## Searching crystals of four elements for a crystal with a chosen band gap

Which of 13 crystals of four elements has a band gap of 0.5 eV, within 0.1 eV? To find out, the band gap is calculated with HSE06 in VASP, one candidate at a time. The geometry of each crystal came from an earlier relaxation with r2SCAN, a method other than the one used for the values here.

What is known beforehand is the mean atomic mass of each crystal, listed in the table below.

```
candidate           mean atomic mass (u)
Si2SnPbO8 (Cmmm)                    42.5
Na6SbPTe8 (Amm2)                    82.0
TaNb2SbO10 (Pm)                     46.3
Ti2VWO8 (Cmmm)                      38.2
ZnBeSi2As4 (I-42m)                  53.8
Al5InSb4As2 (P3m1)                  73.9
GaIn5Sb3As3 (Cm)                   102.8
AlGaInAs3 (I4mm)                    72.7
AlGaBSb3 (Imm2)                     78.8
Zr2HfW3N6 (P3)                      83.0
BaTi2PbO6 (Amm2)                    53.6
BaSrP2O6 (Cm)                       38.3
BaSrBi2O6 (Cm)                      73.9
```

Among crystals of four elements, the mean atomic mass and the band gap tend to move in opposite directions in earlier results, so a higher mean atomic mass points to a smaller band gap. This helps decide where to look. The first candidate is TaNb2SbO10, and its band gap comes out at 3.0 eV. Being too high, the result points towards a higher mean atomic mass, so Zr2HfW3N6 is tried next. Its mean atomic mass is 83.0 u, and it yields 0.0 eV. On a linear estimate from the last two results, the target lies at a mean atomic mass near 76.9 u. AlGaBSb3, with 78.8 u, is the closest of the remaining crystals and gives 0.6 eV. AlGaBSb3 delivers 0.6 eV, within range of 0.5 eV, which brings the search to an end.